## Searching crystals that contain tellurium for a target density

This search covers 13 crystals that contain tellurium. The goal is a density of 3.098 g/cm³ within 0.200 g/cm³, and candidates are calculated one after another using PBE in the unnamed code.

The table below gives the known mean atomic mass of each candidate.

| candidate | structure | mean atomic mass (u) |
|---|---|---|
| GaBiTe2Se | P-6m2 | 123 |
| SnTe | P4_2/mmc | 123 |
| MgNi3Te4 | P-3m1 | 89 |
| Mg3Te2 | P4/mmm | 66 |
| PtTeSe3 | R-3m | 112 |
| BeTe3 | Cu3Au type | 98 |
| Be4TeSe3 | P-43m | 50 |
| TiTe3Se | P4mm | 102 |
| Mg2ZnTe3 | P6_3mc | 83 |
| Sn2Te | Cm | 122 |
| WTe | CsCl type | 156 |
| Bi4Te3 | P-6m2 | 174 |
| ZnCd2Te3 | I-4m2 | 112 |

We rely on a trend seen earlier for crystals that contain tellurium: where the mean atomic mass is higher, the density is mostly higher as well. This helps decide which candidate comes next.

Starting with GaBiTe2Se, we obtain 6.556 g/cm³. Too high. We move to a crystal with a lower mean atomic mass, namely Mg2ZnTe3 (83 u), which gives 4.187 g/cm³. The last two results, joined by a straight line, indicate a mean atomic mass of about 65 u. The next candidate is therefore Mg3Te2, whose mean atomic mass of 66 u is closest, and the calculation gives 2.464 g/cm³. Result of the search: no match. The values computed so far, read against the search rule, place the required mean atomic mass between 66 u and 83 u. None of the candidates we have not yet tried lies in that range. The value for Mg3Te2, 2.464 g/cm³, was the closest.